Take 11 crystals with the cubic perovskite structure. We look for a minimum direct gap of 1.3 eV, with a tolerance of 0.1 eV. We calculate one crystal after another with r2SCAN+rVV10 in the unnamed plane-wave code. We start from what earlier calculations give us. That is the formation energy of every candidate, listed below.

```
candidate,formation energy (eV/atom)
PbTiO3,-2.5894
TiGeO3,-2.1656
SnPbO3,-1.6253
YAlO3,-3.6010
LaAlO3,-3.6953
BaTiO3,-3.4882
HfPbO3,-2.7776
TiSnO3,-2.4247
NaMgF3,-3.4929
PbZrO3,-2.7122
SrTiO3,-3.5319
```

Earlier results for crystals with the cubic perovskite structure show a trend. Those with a higher formation energy mostly have a smaller minimum direct gap. We use this to guide the choice.

The first candidate is PbTiO3. Its minimum direct gap comes out at 1.9 eV.

Above target. We go to TiSnO3, with its higher formation energy of −2.4247 eV/atom, and get 1.3 eV.

That result falls inside the tolerance. The search ends here with this crystal, after two runs.